For Mo4Te7Se (P3m1), I searched for the strain along [1-100] under uniaxial stress that sets its band gap to 0.33 eV, within 0.01 eV, using LDA in CP2K 2026.2. I could only run the calculations at -1, 0, +0.5 and +1 %, so the answer has to come from those settings.

I started at 0 % and got 0.36 eV. Too high, but a single run does not show which way the value moves. A second run at +1 % gives 0.29 eV. The linear estimate from the last two runs is about +0.43 %. The nearest setting I can use is +0.5 %, which gives 0.33 eV. Since this is within the tolerance, there was no need for another run.